### Dependence of the band gap of In2TeSe (single layer) on biaxial strain in its plane

This search addresses the biaxial strain in its plane at which In2TeSe (single layer) attains a band gap of 1.955 eV (tolerance 0.008 eV), using VASP 6.6.1 at the HSE06 level. Structural relaxation was performed separately, using r2SCAN, before the properties were computed. Calculations were restricted to -1, 0, +1 and +2 %.

The first run, at +1 %, gives 2.008 eV. Since the value is too high and its dependence on the setting is not yet known, a run at -1 % is added, giving 2.114 eV. A straight line through the last two runs reaches the target at about +2.0 %. The nearest available setting, +2 %, gives 1.960 eV. With this value, the target of 1.955 eV is reached within the tolerance after three runs, and the search was stopped.